Calculations with r2SCAN in the unnamed code determine at which biaxial strain in the (100) plane the band gap of Si5GeN8 (I-4) reaches 3.72 eV within 0.03 eV. Computations were restricted to 0, +1.5, +3 and +4.5 %.

The calculation at 0 % comes first and gives 4.27 eV. The value from the first run, made at an extreme setting, exceeds the target. The search therefore moves to the settings on one side, starting with +3 %, which gives 3.97 eV.

A straight line through the last two runs reaches the target at about +5.5 %. The nearest available setting, +4.5 %, gives 3.73 eV. The result matches the target of 3.72 eV within tolerance, and no further runs are needed.